Screening crystals of space group P4/nmm that contain fluorine by band gap

We look for a crystal among 8 crystals of space group P4/nmm that contain fluorine with a band gap of 2.50 eV, to within 0.05 eV. Each candidate is calculated separately, using rev-vdW-DF2 in Quantum ESPRESSO. The following table gives the mean nearest-neighbour distance for each candidate, as obtained in earlier calculations.

| candidate | mean nearest-neighbour distance (Å) |
|---|---|
| TlF | 2.4696 |
| SnPbF4 | 2.3038 |
| BaGeF4 | 2.2477 |
| BaSnF4 | 2.3421 |
| CaPbF4 | 2.2864 |
| SrPbF4 | 2.3397 |
| BaPbF4 | 2.3971 |
| PbBrF | 2.7731 |

In earlier results for crystals of space group P4/nmm that contain fluorine, the band gap has mostly been smaller where the mean nearest-neighbour distance is larger, so the mean nearest-neighbour distance serves as a guide for picking candidates. First up is BaPbF4, with a result of 4.15 eV. That is too high, so the next candidate has a larger mean nearest-neighbour distance: PbBrF, with 2.7731 Å. It gives 2.52 eV. This is the crystal the search was looking for.